## A target volume per atom among crystals of space group R-3m

Among 15 crystals of space group R-3m, the search looks for one with a volume per atom of 23.619 Å³, within 1.000 Å³. Each candidate is calculated separately with PBE in CP2K.

The mean atomic mass of each candidate is already known and is listed below.

| candidate | mean atomic mass (u) |
|---|---|
| ZrVSi2 | 49.6 |
| PtPbBr6 | 110.2 |
| YNb | 90.9 |
| Zr3HfS8 | 59.1 |
| Mg2SeS | 39.9 |
| Sc2GaInN4 | 41.3 |
| LiAsSe2 | 60.0 |
| CoPtSi2Ge2 | 75.9 |
| SrPbF4 | 61.8 |
| Li4Au | 44.9 |
| Mg2Ni3P | 42.6 |
| Cs2IF | 102.9 |
| AgAsSe2 | 85.2 |
| Lu2BiP | 147.5 |
| NiRuSi4 | 45.4 |

Among crystals of space group R-3m, a higher mean atomic mass mostly goes with a larger volume per atom, according to earlier results. This guides the choice of candidates. For Mg2Ni3P, the first candidate, the result is 13.198 Å³. To raise the result, the search moves to a higher mean atomic mass, choosing CoPtSi2Ge2 (75.9 u). Its result is 15.768 Å³. Too low. The next candidate, Cs2IF, has a higher mean atomic mass of 102.9 u and gives 42.754 Å³. The linear estimate from the last two results is a mean atomic mass of about 83.8 u. The closest remaining candidate is AgAsSe2, with 85.2 u. It gives 21.966 Å³. Drawing a straight line through the last two results places the target near a mean atomic mass of 86.6 u. Next is YNb (90.9 u), which gives 23.562 Å³. That is within the tolerance, which ends the search with this crystal.